# The ionisation energy of films with (11-20) faces that contain phosphorus and how to select by it

Consider 9 films with (11-20) faces that contain phosphorus. Using LDA in GPAW 26.7.0, we calculate the ionisation energy candidate by candidate until one reaches 5.83 eV within 0.02 eV. The crystal structures used here had been relaxed beforehand with another method, PBE.

From earlier calculations we have the band gap for each candidate. These values are shown below.

```
candidate         crystal structure                    film  band gap (eV)
AlGaSbP(11-20)                  R3m                   4.1 Å           1.64
GaInP2(11-20)                   R3m                   8.1 Å           1.30
AlInP2(11-20)                   R3m                   4.0 Å           2.03
In2PN(11-20)                   P3m1                   9.7 Å           0.29
In3SbP2(11-20)                 P3m1                   4.4 Å           1.45
Mg2PBr(11-20)                   R3m                  16.9 Å           0.65
In2B2P3N(11-20)                   –   7 Å, N at the surface           0.75
In2B2AsP3(11-20)                  –  7 Å, As at the surface           0.44
BeGeAsP(11-20)                  R3m                   7.6 Å           0.30
```

For films with (11-20) faces that contain phosphorus, earlier results indicate that band gap and ionisation energy mostly rise together: those with a larger band gap tend to have a higher ionisation energy. We let this steer the search.

We start with GaInP2(11-20), for which the calculation gives 5.51 eV. This is too low, so we turn to a crystal with a larger band gap: AlInP2(11-20), whose band gap is 2.03 eV. It gives 5.83 eV. This is the crystal we were looking for, and it took two runs to find it.